Using LDA+SOC in VASP, runs at several settings of the thickness of a film with (100) faces are made until the electron affinity of Te2Se (C2) lies within 0.009 eV of 4.415 eV. Before these calculations, all structures had been relaxed with PBEsol. Calculations are available only at 7.2, 10.8, 14.4 and 18 Å.

A first calculation at 7.2 Å gives 4.279 eV. The first run sat at the limit of the available settings and fell short of the target. The next run, with 14.4 Å, gives 4.414 eV. The result lies within the tolerance, so the search stops here.